For Cs2Pb2I3Br3 (Cmmm), the biaxial strain in the (010) plane is varied until the volume per atom comes to 45.537 Å³ within 0.090 Å³, with each run calculated by PBEsol in the unnamed plane-wave code. The available settings are -0.75, 0, +0.75 and +1.5 %, and runs at settings in between are not possible.

Starting at 0 %, the calculation gives 44.865 Å³. Our value at this stage is too low, and stretching a crystal usually gives it more volume. The next setting is therefore +0.75 %, with a result of 45.477 Å³. Being within the tolerance, this result concludes the search.